We look for the pressure that brings the lattice parameter c of HfNbN2 (P-6m2) to 5.495 Å, to within 0.004 Å, calculating with PBEsol in VASP 6.6.1. The settings available for the runs were 0, 5, 10 and 15 GPa, and no others.

Our first run is at 5 GPa, and it comes out at 5.466 Å.

The value so far is too low. Since pressure usually shortens the lattice parameters, the next setting should lie on the side that corrects this, so we try 0 GPa, which gives 5.493 Å.

With this result inside the tolerance, we can stop the search.